**Finding a crystal with a given ionisation energy among films that contain zinc**

We search 10 films that contain zinc for one with an ionisation energy of 5.006 eV. A deviation of up to 0.040 eV is accepted. Each candidate is calculated in turn with r2SCAN in VASP.

We already have the band gap of each candidate from earlier calculations. The values are as follows.

\begin{tabular}{lrrr}
\hline
candidate & crystal structure & film & band gap (eV) \\
\hline
ZnCdTeSe(11-20) & R3m & 4.3 Å & 2.491 \\
TiZnO3(0001) & R-3 & 13.8 Å & 3.553 \\
ZnTe(110) & zinc blende & 13.1 Å & 2.159 \\
Zn2BeSeS2(11-20) & P3m1 & 5.6 Å & 2.654 \\
ZnSiAsP(010) & Cc & 11.6 Å & 1.013 \\
ZnSnSb2(110) & I-42d & 4.5 Å & 0.670 \\
Zn5TeS4(100) & I-4m2 & 5.9 Å & 1.786 \\
MgZnSe2(10-10) & R-3m & 7.7 Å & 0.757 \\
Zn4HgTe5(11-20) & R3m & 8.7 Å & 1.777 \\
ZnO(110) & zinc blende & 8.1 Å & 1.607 \\
\hline
\end{tabular}

Among films that contain zinc, a larger band gap mostly goes with a higher ionisation energy. Earlier results show this. We use it to choose the next candidate. The first crystal tried is MgZnSe2(10-10). The result is 5.263 eV. The value lies above the target. So the next candidate should have a smaller band gap. We take ZnSnSb2(110), whose band gap is 0.670 eV. The result is 4.983 eV. This is within the tolerance of the target. This crystal is the one we were looking for.